Which of 9 films with (110) faces that contain oxygen has an ionisation energy of 5.04 eV, within 0.10 eV? The ionisation energy was calculated with r2SCAN in the unnamed plane-wave code, one candidate at a time. The mean nearest-neighbour distance of each candidate is known from earlier calculations and listed below.

| candidate | crystal structure | film | mean nearest-neighbour distance (Å) |
|---|---|---|---|
| Y2Si2O7(110) | C2/m | 5.4 Å | 1.730 |
| Si2N2O(110) | Cmc2_1 | 4.7 Å | 1.627 |
| HfSnO4(110) | I4_1/amd | 9.6 Å | 1.977 |
| BeO(110) | P4_2/mnm | 14.7 Å | 1.590 |
| MgZn4O5(110) | I4/mmm | 6.4 Å | 2.109 |
| MgO(110) | rock salt | 6.0 Å | 1.992 |
| ZrO2(110) | P2_1/c | 7.3 Å | 2.024 |
| TiO2(110) | rutile | 13.0 Å | 1.865 |
| Li2SiO3(110) | Cmc2_1 | 4.6 Å | 1.667 |

The choice is guided by earlier results for films with (110) faces that contain oxygen. In these, crystals with a larger mean nearest-neighbour distance mostly have a lower ionisation energy.

A first calculation for TiO2(110) yields an ionisation energy of 7.71 eV. Since the value is too high, the next candidate should have a larger mean nearest-neighbour distance. That is MgZn4O5(110), at 2.109 Å, and it yields 5.07 eV. The search is finished: this is the crystal that was sought, found after two runs.